At which strain along [11-20] under uniaxial stress does the uniaxial stress of MgSnAs2 (R3m) reach 0.76 GPa, within 0.08 GPa? This is answered here by calculations with PBE in SIESTA 5.4.2. For reference, the available settings are -1.5, -0.75, +0.75 and +1.5 %, and no others.

Starting at +0.75 %, the calculation gives 0.38 GPa. The value so far is too low. Since more stretching needs more tensile stress, the next run moves to +1.5 %, which gives 0.76 GPa. That is close enough to the target of 0.76 GPa, and the search stops here.